For Cu2ZnSnS4 (I-4), the question is which biaxial strain in the (110) plane gives a volume per atom of 21.10 Å³ within 0.03 Å³. It is answered with BEEF-vdW calculations, run in VASP 6.6.1. For this question the available settings are 0, +0.8, +1.6 and +2.4 %. No other values can be computed.

The search starts at 0 %, with a result of 20.88 Å³. It is known that stretching a crystal usually gives it more volume. As the value obtained so far is too low, the search moves to +1.6 %, and the result there is 21.31 Å³. The last two results, joined by a straight line, reach the target at about +0.82 %. A run at +0.8 %, the nearest setting, gives 21.09 Å³. This meets the target of 21.10 Å³ within the tolerance, and no further runs are needed.